**Screening crystals of the CdI2 type for a chosen density**

The target is a density of 11.19 g/cm³, within 0.30 g/cm³. The candidates are 12 crystals of the CdI2 type. Each run uses PBE in VASP on one candidate.

For every candidate, the mean atomic mass is already known. It is given in the table below.

```
candidate  mean atomic mass (u)
TiH2                         17
Al2Ni                        38
TaSi2                        79
K2Au                         92
ScTa2                       136
Be2Te                        49
Ge2Sn                        88
CuF2                         34
Ta2Sn                       160
PbF2                         82
Zn2S                         54
WSi2                         80
```

The choice of candidates is guided by earlier results. For crystals of the CdI2 type, those with a higher mean atomic mass mostly have a higher density.

The first candidate is Zn2S. Its density comes out as 5.28 g/cm³. Too low a value calls for a higher mean atomic mass. The next candidate is ScTa2, at 136 u. The result is 11.31 g/cm³. This is within the tolerance. This crystal is the one sought.